Which of 11 crystals of three elements has a band gap of 4.17 eV within 0.20 eV? Candidates calculated in turn with HSE06@PBE using GPAW. Crystal structures were relaxed with r2SCAN before these calculations.

Mean atomic mass is available for every candidate:

```
candidate          mean atomic mass (u)
LaYO3 (Pnma)                       55.2
AlPO4 (P2_1)                       20.3
Ba2NCl (R-3m)                      81.0
Sr2I2O (Cmmm)                      89.0
LiGaO2 (I4_1/amd)                  27.2
KBaI3 (P4/mbm)                    111.4
SnSiO4 (Ima2)                      35.1
TaNbO5 (Pm)                        50.6
Al5InSb6 (Pm)                      81.7
CdHgS2 (Cm)                        94.3
Ba2BeN2 (I4/mmm)                   62.3
```

Among crystals of three elements, those with a higher mean atomic mass have mostly had a smaller band gap in earlier results, so the search uses mean atomic mass as a guide. Run 1, Sr2I2O: band gap 3.37 eV. This is too low, so the next candidate has a lower mean atomic mass: Ba2NCl, with 81.0 u. It gives 2.05 eV. Away from the target with Ba2NCl, contrary to what mean atomic mass suggested. Continuing the search. To bring the result up, TaNbO5 is calculated next, with a lower mean atomic mass of 50.6 u. It gives 3.64 eV. Estimate by straight line: mean atomic mass ≈ 40.5 u. Next SnSiO4 (35.1 u): 4.36 eV. This crystal fits. No further candidates checked.